The question here is which of 10 crystals that contain arsenic has an estimated Vickers hardness of 7.0 GPa, to within 0.1 GPa. I calculated the estimated Vickers hardness of the candidates one after another with PBEsol, using the unnamed plane-wave code. Table 1 lists the mean nearest-neighbour distance of each candidate, taken from earlier calculations.

\begin{tabular}{lrr}
\hline
candidate & structure & mean nearest-neighbour distance (Å) \\
\hline
Ga5AsP3N & R3m & 2.24 \\
Al4GaAs5 & R3m & 2.46 \\
Al3BAsP3 & Pmm2 & 2.26 \\
In4SbAs2P & R3m & 2.63 \\
B4AsP3 & Cm & 1.96 \\
Al3In5As4P4 & Cm & 2.47 \\
Al4In2Sb4AsP & Cm & 2.60 \\
GaAs & zinc blende & 2.45 \\
Al4GaInAs2P4 & C2 & 2.40 \\
Al5Ga3As4P4 & Cm & 2.36 \\
\hline
\end{tabular}

For crystals that contain arsenic, previous results indicate that the estimated Vickers hardness is mostly lower when the mean nearest-neighbour distance is larger. This guided my selection. I started the search with Al5Ga3As4P4, whose estimated Vickers hardness came out as 6.2 GPa. Since the result is below the target, the next candidate was Ga5AsP3N, with a smaller mean nearest-neighbour distance of 2.24 Å. This gave 7.0 GPa. The crystal thus meets the criterion, and the search was complete after two runs.